## Identifying a crystal with a specified minimum direct gap among crystals of four elements

The aim is to find which of 10 crystals of four elements has a minimum direct gap of 3.1 eV, within 0.1 eV. The minimum direct gap is calculated for one candidate at a time with HSE06 in the unnamed plane-wave code. Before the calculations, the structures were relaxed using PBE. The following table gives the known mean atomic mass of every candidate.

```
candidate            mean atomic mass (u)
Zn6Te3SeS2 (P31m)                   76.51
Zn4SiGeO8 (I-4)                     35.02
Ba2SrZr3O9 (P4/mmm)                 52.00
SrAg4PbO4 (C2)                      79.03
Zn4CdSnO6 (Cm)                      49.05
GaIn4As2P3 (I-4m2)                  77.18
MoSnH2O6 (R-3)                      31.27
ZnSn2Te2Se (P3m1)                  106.16
BaSr2Ti3O9 (P-3m1)                  40.01
TiSnPb2O6 (I4mm)                    67.70
```

Earlier results for crystals of four elements show that those with a higher mean atomic mass mostly have a smaller minimum direct gap. This was used to guide the choice.

Starting with Ba2SrZr3O9, the calculated minimum direct gap is 5.0 eV. The value is above the target, and SrAg4PbO4, with a higher mean atomic mass of 79.03 u, is tried next. It gives 3.0 eV. Since the result agrees with 3.1 eV, this crystal is the one that was looked for.